Setting the minimum direct gap of AlGaInN3 (P3m1) by adjustment of pressure

For AlGaInN3 (P3m1), the pressure is varied until the calculated minimum direct gap equals 1.15 eV within 0.01 eV. All runs use SCAN in VASP. The crystal structures used here had previously been relaxed with PBE. Calculations are available only at the following settings: 0, 1.5, 3 and 6 GPa.

The search begins at 0 GPa, which gives 1.09 eV. With the first run at the limit of the range giving too low a value, the remaining settings all lie on one side of it. Of these, 1.5 GPa is taken next. The result is 1.12 eV.

Drawing a straight line through the two most recent results gives an estimate of about 3.0 GPa. At 3 GPa, the nearest setting available, the value is 1.15 eV. This is within the tolerance of the target, and the search ends.

The following table records all runs described above, in chronological order.

| pressure (GPa) | minimum direct gap (eV) |
|---|---|
| 0 | 1.09 |
| 1.5 | 1.12 |
| 3 | 1.15 |